Locating a prescribed band gap within crystals that contain lithium

Among 12 crystals that contain lithium, the search looks for a band gap of 2.548 eV, allowing 0.200 eV. Each candidate is calculated separately with optB88-vdW in SIESTA.

Each candidate has a volume per atom from earlier calculations. These are listed below.

```
candidate	structure	volume per atom (Å³)
Li2TaVO6	R3	10.194
Li2NbBiO6	R3	12.242
LiTa2AgS6	Cmmm	20.089
NaLiCrO4	Cmcm	12.690
LiNb2O5	Cmmm	12.354
Li2GaPt	F-43m	14.134
LiInO	Pma2	16.481
NaLiSi4N6	Cm	10.476
LiBiS2	R-3m	21.990
LiScO2	P6_3/mmc	12.654
Li2HgSnSe3S	Cm	26.163
SrLiZrNbO6	F-43m	13.478
```

Earlier results for crystals that contain lithium show that those with a larger volume per atom mostly have a smaller band gap. This guides the choice of candidates. First, LiInO is calculated. Result: 0.000 eV. Since the value is below the target, the search moves to a smaller volume per atom. Li2TaVO6, at 10.194 Å³, yields 2.399 eV. The search ends with this crystal.